## Selecting from crystals that contain ruthenium by their densities of states near the Fermi level

The target is a density of states near the Fermi level of 0.583 states/eV per atom, with a tolerance of 0.020 states/eV per atom, and the candidates are 8 crystals that contain ruthenium. Their density of states near the Fermi level is calculated one by one with SCAN in VASP 6.6.1. Before these calculations, the structures were relaxed with a different method, PBEsol. For all candidates the mean atomic mass is available in advance, as shown below.

```
candidate  structure  mean atomic mass (u)
RuPbS4          Cmmm                    73
Ca2ZrRuO6      Fm-3m                    37
Sr2TiRuO6       I4/m                    42
NbRu       CsCl type                    97
CoNiRuSi6       P3m1                    43
NiCuRu          I4mm                    74
CoRu3           Imm2                    91
SrRu2PbO6       Amm2                    59
```

For crystals that contain ruthenium, it is known from earlier results that the mean atomic mass and the density of states near the Fermi level mostly rise together: those with a higher mean atomic mass tend to have a higher density of states near the Fermi level. This served as a guide in choosing. The first calculation is made for NiCuRu and gives 1.128 states/eV per atom. As this is above the target, the next candidate is Ca2ZrRuO6, whose mean atomic mass of 37 u is lower. Its calculation yields 0.577 states/eV per atom. This crystal therefore meets the target of 0.583 states/eV per atom, and no further candidates need to be examined.